Biaxial strain in the (010) plane required for a target volume per atom in NaAlAsI (Fmmm)

For NaAlAsI (Fmmm), the biaxial strain in the (010) plane that gives a volume per atom of 28.50 Å³ within 0.04 Å³ is determined with PBE, using VASP. Calculations can be carried out at -1, -0.5, 0, +0.5 and +1 % and at no other settings.

The initial calculation is performed at 0 % and yields 28.06 Å³.
The value obtained so far is too low. Since stretching a crystal usually gives it more volume, +0.5 % was run next, and 28.28 Å³ was obtained.
A linear estimate from the last two runs places the target at about +1.00 %. The run is made at +1 %, the nearest available setting, and gives 28.51 Å³.
The target of 28.50 Å³ is thereby met within the tolerance. No further runs are needed.